The share of Te replaced by S is sought at which the density of PbTe (rock salt) reaches 8.300 g/cm³, within 0.030 g/cm³. This is answered by calculations with PBEsol in VASP. Only the settings 0, 25, 50, 75 and 100 % are available for runs.

The starting point is 50 %. There, 7.996 g/cm³ is found. The value is too low. Which way to go cannot be told from one run. A second run at 75 % gives 7.864 g/cm³. The direction was wrong. A run on the other side, at 0 %, gives 8.318 g/cm³. With this, the tolerance is met after three runs. No further runs are made.